This entry records a search over share of Sb replaced by As for Al4Sb3P (P-43m). The target is a formation energy of -0.5155 eV/atom, within 0.0100 eV/atom, and each run is a PBE calculation in VASP. The available runs cover 0, 33.3, 66.7 and 100 % and nothing in between.

The first run, at 33.3 %, gives -0.3067 eV/atom.

Since the result is too high and one point gives no direction, I add a run at 66.7 %. It gives -0.4003 eV/atom.

Right direction, but not far enough. At 100 % the result is -0.5179 eV/atom.

This lies close enough to the target of -0.5155 eV/atom, and I stopped after three runs.